Using r2SCAN in GPAW, we calculate the effective hole mass of 10 crystals of space group Cc one after the other until one of them comes within 0.10 mₑ of 1.98 mₑ. For each candidate, the band gap from earlier calculations is listed here.

| candidate | band gap (eV) |
|---|---|
| Mg2TiGeO6 | 4.31 |
| Si5GeN8 | 4.90 |
| AlAuSeS | 1.87 |
| ZnSiAsP | 1.43 |
| Na4SnO3 | 2.14 |
| AlCuSeS | 1.89 |
| AlAgSeS | 2.11 |
| AgHgAsS3 | 1.51 |
| Mg2GeSnO6 | 2.75 |
| CdAgAsS3 | 1.93 |

In crystals of space group Cc, as earlier results show, the effective hole mass is mostly larger when the band gap is larger. This served as our guide in the search.

We start with AlCuSeS, which gives 0.60 mₑ. To bring the value up, we take Mg2GeSnO6, which has a larger band gap (2.75 eV). This gives 4.43 mₑ. The next candidate is chosen with a straight line through the last two results, which meets the target at a band gap of about 2.20 eV. This is closest to Na4SnO3 (2.14 eV), which gives 1.94 mₑ. This crystal therefore meets the requirement, which completes the search after three runs.